This entry searches 10 crystals of space group Pm for one with a band gap of 1.28 eV, within 0.10 eV. Each candidate is calculated in turn with r2SCAN in VASP 6.6.1. The structures used here come from an earlier relaxation with PBE.

Below is the mean atomic mass of each candidate, known beforehand.

| candidate | mean atomic mass (u) |
|---|---|
| CoRu3Si4 | 59.3 |
| TiNbTe2Se2 | 92.3 |
| Al4SbAs2P | 51.3 |
| LuYAl2O6 | 41.4 |
| Zr2TiTaSi4 | 65.5 |
| Ga4SbAs2P | 72.7 |
| ZnCd2HgSe2S2 | 89.1 |
| Si2GeSnO8 | 31.3 |
| GaInTeS | 86.1 |
| In4SbAs2P | 95.2 |

Among crystals of space group Pm, a higher mean atomic mass has mostly gone with a smaller band gap in earlier results. That is a useful guide for picking the next candidate.

A first calculation for LuYAl2O6 yields a band gap of 4.43 eV. That is above the target. Next comes ZnCd2HgSe2S2, with a higher mean atomic mass of 89.1 u, and it gives 0.54 eV. A straight line through the last two results puts the target at a mean atomic mass of about 80.0 u. Of the candidates left, GaInTeS comes nearest, at 86.1 u, and gives 1.31 eV. This crystal is within the tolerance, and the search is complete.